### Candidates from crystals of two elements for a given mean nearest-neighbour distance

Question: which of 10 crystals of two elements has a mean nearest-neighbour distance of 2.5836 Å, within 0.0400 Å? The mean nearest-neighbour distance is calculated for one candidate at a time, with CHGNet 0.3.0 in the chgnet package.

Candidates with their known mean atomic mass:

```
candidate,structure,mean atomic mass (u)
W3Mo4,Fmmm,134
LuCo2,cubic Laves,98
NbGe2,P6_222,79
CrSi2,P6_222,36
Li2O,antifluorite,10
CeTe,rock salt,134
WO3,P-42_1m,58
Au5Sn,R32,184
RuSe2,Pnnm,86
PdC,rock salt,59
```

Earlier results for crystals of two elements show that those with a higher mean atomic mass mostly have a larger mean nearest-neighbour distance. This guides the choice. Run 1 is W3Mo4. Result: 2.7409 Å. To bring the value down, LuCo2 is chosen (mean atomic mass 98 u, lower). Result: 2.6307 Å. A straight line through the last two results puts the target at a mean atomic mass of about 83 u. Nearest among those left is RuSe2 (86 u), which gives 2.4970 Å. Nothing found. The rule and the results so far put the wanted mean atomic mass between 86 u and 98 u. No candidate left untried lies in that window. Nearest was LuCo2, at 2.6307 Å.